## Finding the biaxial strain in the (0001) plane that gives WMoTeSe3 (P3m1) a target mean nearest-neighbour distance

Target: a mean nearest-neighbour distance of 2.5468 Å for WMoTeSe3 (P3m1), within 0.0010 Å. The biaxial strain in the (0001) plane is varied. Runs use PBE+D3(BJ) in VASP 6.6.1. Runs are available only at -3.6, -2.4, -1.2 and 0 %.

Run 1 at 0 % gives 2.5667 Å. Current value: too high. It is known that stretching a crystal usually moves its atoms apart. That points to −2.4 %, which gives 2.5529 Å. The last two runs, joined by a straight line, point to about −3.5 %. The closest available setting is −3.6 %, which gives 2.5468 Å. That is close enough to 2.5468 Å. Search done after three runs.